Among 9 crystals that contain gallium, we look for one with a band gap of 0.628 eV, within 0.080 eV. The band gap is calculated with PBEsol+D3(BJ) in SIESTA for one candidate after another. We did not relax the structures with the same method: that step had already been done with r2SCAN.

For every candidate the mean atomic mass is known beforehand, and we list it below.

| candidate | structure | mean atomic mass (u) |
|---|---|---|
| GaN | zinc blende | 41.9 |
| Ga4C3 | R-3m | 45.0 |
| MgGa2SiN4 | I-42m | 31.0 |
| AlGaIn6N8 | P3m1 | 56.1 |
| AlGaIn4N6 | P3 | 53.3 |
| Al2Ga4As3P3 | Pm | 54.2 |
| GaInP2 | P3m1 | 61.6 |
| AlGa5N6 | P31m | 38.3 |
| Ga2O3 | C2/m | 37.5 |

We let earlier results for crystals that contain gallium guide the choice. In those, a higher mean atomic mass mostly came with a smaller band gap.

Starting with GaN, we obtain 1.808 eV. The result is above the target. We therefore try Al2Ga4As3P3, with a higher mean atomic mass of 54.2 u, and obtain 1.204 eV. Since we are above the target, we choose a crystal with a higher mean atomic mass. GaInP2, at 61.6 u, gives 0.666 eV. This value is within the tolerance, so this crystal is the one we wanted.